The volume per atom across crystals that contain tungsten: a search for a set value

This search looks for a crystal with a volume per atom of 21.91 Å³, within 0.20 Å³, among 12 crystals that contain tungsten. Each candidate is calculated separately with rev-vdW-DF2 as implemented in VASP. The following table lists the mean atomic mass, already known, for each candidate.

```
candidate	structure	mean atomic mass (u)
WMoS4	P-3m1	68.0
HfWMo2S8	P-6m2	67.6
W2SeS3	Pm	90.5
WSeS	P-6m2	98.3
ReWS4	Cm	83.0
W2Sn2Se3S5	Cm	83.5
CrWSb2Cl2	P-6m2	91.7
HfWSe3S	P3m1	105.2
WPF	P-6m2	77.9
WAsI	Pm	128.6
W2TeSe3	C2/m	122.0
W3MoSe4S4	Pmm2	91.0
```

Earlier results show that for crystals that contain tungsten the volume per atom is mostly larger when the mean atomic mass is higher. The choice of candidates follows this trend.

The search begins with W2SeS3, which gives 18.68 Å³.

The result is too low. The next candidate therefore has a higher mean atomic mass: W2TeSe3, at 122.0 u, which gives 21.85 Å³.

This meets the target within the tolerance, and the crystal sought is thus identified.